Setting the minimum direct gap of AlN (rock salt) by pressure

The task is to determine the pressure that brings the minimum direct gap of AlN (rock salt) to 5.28 eV within 0.02 eV. All runs use PBE in the unnamed code. Only the settings -2, -1, 0, 0.3, 0.7, 1.5, 3, 5, 7.5 and 10 GPa can be run.

The first run, at 5 GPa, gives 5.65 eV. Too high. To establish the direction, the next run is at 0.7 GPa, which gives 5.42 eV. From a straight line through the two latest results, the target falls at roughly −1.92 GPa. The closest available setting is −2 GPa. It yields 5.27 eV. The result meets the target of 5.28 eV within tolerance. The search ends after three runs.